For TaNbO5 (I4mm), the aim was to find the pressure at which the lattice parameter c came to 9.3567 Å, to within 0.0200 Å. This was done by calculations with PET-OMat-S, using UPET. Only the settings 0, 2, 4, 6 and 8 GPa were open to calculation.

The value obtained in the first run, at 4 GPa, was 9.4796 Å. Because pressure usually shortens the lattice parameters, and the value up to this point was too high, 6 GPa was taken as the next setting. It yielded 9.3692 Å. With this value inside the tolerance, the search was complete after two runs.